The task is to pick, from 10 films with (110) faces that contain sulfur, one with a work function of 4.287 eV, allowing 0.080 eV either way. The work function of each candidate is calculated with PBEsol in VASP, one at a time.

The table below lists the mean nearest-neighbour distance for each candidate, taken from earlier calculations.

| candidate | crystal structure | film | mean nearest-neighbour distance (Å) |
|---|---|---|---|
| TaTe3S(110) | – | 9 Å, S at the surface | 2.6253 |
| WSnTe2S2(110) | Imm2 | 16.1 Å | 2.5230 |
| CsRbPt3S4(110) | Fmm2 | 11.0 Å | 2.5374 |
| Ta4SeS(110) | P4mm | 7.1 Å | 2.5691 |
| Eu2TeS(110) | P4/mmm | 9.1 Å | 2.9359 |
| PdPtS2(110) | Pmm2 | 6.0 Å | 2.2501 |
| LaSc2S3(110) | – | 11 Å, La at the surface | 2.5568 |
| Si4SO7(110) | – | 12 Å, S at the surface | 1.7885 |
| PbSnS2(110) | P4/mmm | 14.6 Å | 2.7581 |
| NiCuSe2S2(110) | P2/m | 8.7 Å | 2.2631 |

Our choice was guided by earlier results for films with (110) faces that contain sulfur, which show that those with a larger mean nearest-neighbour distance mostly have a smaller work function.

First we calculate PdPtS2(110), which gives 5.467 eV. We need to bring the value down, so the next crystal should have a larger mean nearest-neighbour distance. We pick TaTe3S(110) (2.6253 Å) and get 4.292 eV. With this result the crystal meets the requirement, and the search stops.